Which of 12 crystals of space group P-43m has a minimum optical phonon frequency of 185.6 cm⁻¹, within 4.0 cm⁻¹? We calculate the minimum optical phonon frequency for one candidate at a time with MACE-MPA-0 in MACE. The following table gives the bulk modulus of the candidates, taken from earlier calculations.

| candidate | bulk modulus (GPa) |
|---|---|
| Al4Sb3As | 55.6 |
| Si3SnC4 | 175.5 |
| Mg4ReN4 | 87.3 |
| Rb4ZrSe4 | 15.4 |
| Mg3Ni3P4 | 93.0 |
| In7Cu4Sn | 55.3 |
| Zr3GeO8 | 230.2 |
| Hg3Sb2P4 | 46.5 |
| Si3Sn5 | 59.0 |
| Cu3BiS4 | 58.6 |
| In4SbAs3 | 47.5 |
| GaIn3Sb4 | 43.0 |

Earlier results for crystals of space group P-43m suggest a rule. Those with a higher bulk modulus mostly show a higher minimum optical phonon frequency, and this steers the choice.

First we calculate Cu3BiS4: the minimum optical phonon frequency is 53.5 cm⁻¹. The value is too low. Si3SnC4, with a higher bulk modulus of 175.5 GPa, comes next and gives 187.3 cm⁻¹. This crystal is the one that was looked for, and the search ends.